## Which of the crystals that contain iodine has the wanted mean nearest-neighbour distance

Here the candidates are 13 crystals that contain iodine, and the target is a mean nearest-neighbour distance of 3.6696 Å within 0.0400 Å. We compute it with r2SCAN in GPAW 26.7.0 for one crystal at a time.

The following table gives the known mean atomic mass of each candidate.

| candidate | mean atomic mass (u) |
|---|---|
| Cd4Bi6ICl (C2) | 155 |
| InI (Cmcm) | 121 |
| CsGeIBr2 (P4/mmm) | 98 |
| Tl2IBr (P4/mmm) | 154 |
| CsI (CsCl type) | 130 |
| CsICl2 (R-3m) | 83 |
| CsI3 (Pnma) | 128 |
| MgZnPI (Pmm2) | 62 |
| TlI (CsCl type) | 166 |
| Rb2SnI4BrCl (I4mm) | 101 |
| Na3LiI4 (Pm-3m) | 73 |
| CuI (Cmcm) | 95 |
| K2TaI6 (Fm-3m) | 113 |

Among crystals that contain iodine, a higher mean atomic mass has so far mostly gone with a larger mean nearest-neighbour distance. This guides the choice of the next candidate. We start with CsGeIBr2 and obtain 3.0498 Å. As the value falls short of the target, the next candidate is chosen with a higher mean atomic mass. This is Cd4Bi6ICl (155 u), which yields 2.8193 Å. The result for Cd4Bi6ICl moved away from the target, against the rule of thumb. So the mean atomic mass is not all that counts, and we continue the search. With the value too low, the next choice is TlI, which has a higher mean atomic mass of 166 u and gives 3.6740 Å. So this is the crystal we were looking for.